Question: what share of Sn replaced by Ti gives SnO2 (I4_1/amd) a density of 4.612 g/cm³, within 0.100 g/cm³? The runs below use MACE-MPA-0 as implemented in MACE 0.3.16. The settings I can compute are limited to 0, 25, 50, 75 and 100 %.

Starting at 25 %, I get 5.444 g/cm³. That is too high, and one run does not show which way to go, so I try 75 %. It gives 4.356 g/cm³.

The results at 25 % and 75 % bracket the target. I try 50 % in between and get 4.895 g/cm³. The search ends without a match. Results for 50 % and 75 %, adjacent settings, fall on either side of 4.612 g/cm³, and both are outside the tolerance. 75 % comes closest at 4.356 g/cm³. Interpolating linearly between them, I estimate the target setting at about 63 %.

Table of runs, in order of execution:

| share replaced (%) | density (g/cm³) |
|---|---|
| 25 | 5.444 |
| 75 | 4.356 |
| 50 | 4.895 |